Exercise: which of 10 crystals of three elements has a Young's modulus of 78.2 GPa, within 10.0 GPa? The Young's modulus is calculated with vdW-DF2 in VASP, one candidate at a time.

The table lists the mean nearest-neighbour distance for each candidate. These values come from earlier calculations.

```
candidate,structure,mean nearest-neighbour distance (Å)
Si7PbC8,F-43m,1.94
CSO,R3m,1.31
Mg4SeO3,Pm-3m,2.37
Si7GeC8,F-43m,1.92
Ti2CoW,P4/mmm,2.70
Si7SnC8,F-43m,1.93
SeCO,R3m,1.36
LiBS2,I-42d,2.09
MnCoF6,R-3,1.89
MnNiF6,R-3,1.88
```

Among crystals of three elements, a larger mean nearest-neighbour distance mostly goes with a higher Young's modulus. This is known from earlier results, and it guides our choice.

The search begins with Si7GeC8, which gives 407.9 GPa. The value is above the target. The next candidate should have a smaller mean nearest-neighbour distance. We take SeCO, whose mean nearest-neighbour distance is 1.36 Å. The result is 10.2 GPa. We are too low. A crystal with a larger mean nearest-neighbour distance should help. MnNiF6 has 1.88 Å and gives 83.0 GPa. So this is the crystal we wanted. The search took three runs.